Question: at which strain along [100] under uniaxial stress does the band gap of Ge6SnTe6Se (Cm) reach 0.42 eV, within 0.01 eV? Calculations with PBE in CP2K 2026.2 are used to answer it. For this search, runs are limited to 0, +1.5, +3 and +4.5 %.

Run 1 is made at 0 %. Result: 0.45 eV.

The first run used the outermost setting and gave a value that is too high. Only settings on one side remain, so the next run uses +1.5 %. It gives 0.42 eV.

This is within the tolerance of the target, and the search stops after two runs.